### Choice of the pressure for a given lattice parameter a of Mg2TeS (P4/mmm)

At which pressure does the lattice parameter a of Mg2TeS (P4/mmm) reach 3.822 Å, within 0.007 Å? We answer this with PBEsol calculations in VASP 6.6.1. Only the settings 0, 2, 4 and 8 GPa can be used.

The first run, at 0 GPa, gives 3.964 Å.

The last result is too high, and pressure usually shortens the lattice parameters. The next setting is 4 GPa. It yields 3.886 Å.

Drawing a straight line through the last two results gives about 7.3 GPa. At 8 GPa, the nearest setting, the result is 3.824 Å.

The target is met within the tolerance, and the search is complete.